Setting the lattice parameter a of TaAsO4 (Cmmm) through control of pressure

For TaAsO4 (Cmmm), the pressure is sought at which the lattice parameter a comes to 6.696 Å, with a tolerance of 0.003 Å. Each run uses PBEsol as implemented in VASP. The available runs are restricted to the settings 0, 1.5, 3 and 4.5 GPa.

A first calculation at 0 GPa gives 6.731 Å. The last value was too high. Because pressure usually shortens the lattice parameters, the search continued at 1.5 GPa, where the value is 6.713 Å.

A linear estimate from the last two runs places the target near 2.9 GPa. The closest setting available, 3 GPa, yields 6.695 Å. The value is within the tolerance of the target, so the search stops here, after three runs in total.

For reference, the complete sequence of runs is tabulated below.

| pressure (GPa) | a (Å) |
|---|---|
| 0 | 6.731 |
| 1.5 | 6.713 |
| 3 | 6.695 |